Which share of Si replaced by Ge gives the target mean nearest-neighbour distance for Si3Sn (P3m1)

Using GPAW 26.7.0 with PBEsol, I looked for the share of Si replaced by Ge at which the mean nearest-neighbour distance of Si3Sn (P3m1) came to 2.4623 Å, allowing a deviation of 0.0030 Å. Only the settings 0, 33.3, 66.7 and 100 % were available for runs, so I could not check anything in between.

I started at 66.7 %, which gave 2.4687 Å. This was too high. With only one result I could not tell which way to move, so the second run was at 0 %, giving 2.4179 Å. The results at 0 % and 66.7 % bracketed the target, so I ran 33.3 % next, between them, and got 2.4609 Å. That was within the tolerance of the target, so the search stopped there. An interpolation between the calculated points gave about 39.3 % for exactly 2.4623 Å.